The target is a bulk modulus of 103.42 GPa with a tolerance of 4.00 GPa, among 10 crystals of space group Cm. Calculations use PET-MAD-S 1.6 in UPET 0.3.1, one candidate at a time.

From earlier calculations, the candidates have the following volumes per atom:

\begin{tabular}{lr}
\hline
candidate & volume per atom (Å³) \\
\hline
NaLi2Sc3N3Cl3 & 14.8 \\
TaNbMo3 & 16.6 \\
Si5GePb2 & 24.9 \\
Al6GaInAs2P6 & 21.7 \\
AlGaSbAs & 25.9 \\
Ga2In4As3P3 & 25.1 \\
TiTaCN & 10.4 \\
Si3Ge5C2 & 16.9 \\
Mg3Zn6Cd3Se8S4 & 23.9 \\
Ga2SnPbAs2P2 & 21.9 \\
\hline
\end{tabular}

Earlier calculations on crystals of space group Cm show volumes per atom and bulk moduli mostly moving in opposite directions: a larger volume per atom tends to come with a lower bulk modulus. The search relies on this. For Mg3Zn6Cd3Se8S4, the first candidate, the calculated bulk modulus is 56.67 GPa. The result lies below the target. A crystal with a smaller volume per atom comes next, Ga2SnPbAs2P2 (21.9 Å³), and gives 60.88 GPa. This is too low, so the next candidate has a smaller volume per atom: Si3Ge5C2, at 16.9 Å³. It gives 105.99 GPa. This is the crystal the search was looking for. It took three runs.